### Matching the mean nearest-neighbour distance of WO3 (P6/mmm) to a target value through the strain along [11-20] under uniaxial stress

Calculations with WC in SIESTA are used to find the strain along [11-20] under uniaxial stress at which WO3 (P6/mmm) has a mean nearest-neighbour distance of 1.912 Å, to within 0.001 Å. No settings other than -2.4, -1.2, 0, +1.2 and +2.4 % were considered in the runs.

At -2.4 %, the first run yields 1.896 Å. So far the value is too low. -1.2 % is tried next, since stretching a crystal usually moves its atoms apart. It gives 1.902 Å. A straight line through the last two runs reaches the target at about +0.8 %. The nearest available setting, +1.2 %, gives 1.910 Å.

Since the last step fell short, the setting is moved further in the same direction, to +2.4 %. This yields 1.913 Å. This result lies within the tolerance, so no further runs are made. An interpolation between the runs gives about +2.00 % as the setting for exactly 1.912 Å.